The search covers 14 crystals that contain silicon. Band gap is calculated successively with HSEsol in VASP 6.6.1 until a value within 0.20 eV of 1.14 eV is found. Structure relaxation was carried out with PBE prior to the calculations reported here. Each candidate is listed with its known mean atomic mass.

```
candidate          mean atomic mass (u)
CoIrSi2 (P2_1)                     76.8
SiGe3 (R3m)                        61.5
SiSnC2 (R3m)                       42.7
ZrSiN2O (Cc)                       32.7
HfPtSi (Pnma)                     133.9
Zr3Si3N8 (Pm)                      33.6
ZrSiO4 (Pmc2_1)                    30.6
ScInSi2O7 (C2)                     29.8
MgSiO3 (R3c)                       20.1
TiSi2SnO8 (Pmmm)                   29.2
HfTiSi2O8 (I-4m2)                  34.2
Si2GeSn3C6 (Cm)                    46.4
CdNiSi2O6 (C2/c)                   32.3
HfSi2PbO8 (Cmm2)                   47.5
```

Among crystals that contain silicon, a higher mean atomic mass has mostly gone with a smaller band gap in earlier results, and the search uses this.

1. First calculated: Zr3Si3N8, with a band gap of 3.04 eV.
2. The result exceeds the target. The next choice, SiGe3, has a higher mean atomic mass of 61.5 u and gives 0.81 eV.
3. A straight line through the last two results puts the target at a mean atomic mass of about 57.4 u. Of the candidates left, HfSi2PbO8 comes nearest, at 47.5 u, and it gives 2.30 eV.

Status: no match. Expected mean atomic mass range, from the results so far and the search rule: 47.5 u to 61.5 u. Untried candidates in that range: none. Closest result: SiGe3, with 0.81 eV.